# Finding the pressure at which W3Si4Ge2 (Cm) reaches a target mean nearest-neighbour distance

Calculations with PET-OMAD-S in UPET determine at which pressure the mean nearest-neighbour distance of W3Si4Ge2 (Cm) reaches 2.600 Å within 0.001 Å. The accessible settings are limited to 0, 2, 4 and 8 GPa.

We start at 0 GPa, which gives 2.606 Å. The result is too high. It is known that pressure usually brings the atoms closer together, which points to 2 GPa. The run at 2 GPa gives 2.600 Å. This meets the target within tolerance, which ends the search.